The aim of this search is to find the biaxial strain in the (001) plane at which the c-axis phonon-limited resistivity at 300 K of TiCd (P4/nmm) reaches 38.17 μΩ cm, within 0.60 μΩ cm. Each setting is checked by a calculation with PBEsol in the unnamed plane-wave code. Runs are possible only at the following settings: 0, +1, +2 and +3 %.

A first calculation at 0 % yields 25.59 μΩ cm.

With the starting setting at the edge of what is available and its result below the target, the search can only proceed in one direction. It moves to +2 %, where the calculation returns 31.74 μΩ cm.

Continuing in the same direction, which proved correct but insufficient, the run at +3 % yields 38.29 μΩ cm.

The value is close enough to the target, and the workflow ends the search at this point.

The runs, when interpolated, put the setting for exactly 38.17 μΩ cm at roughly +2.98 %.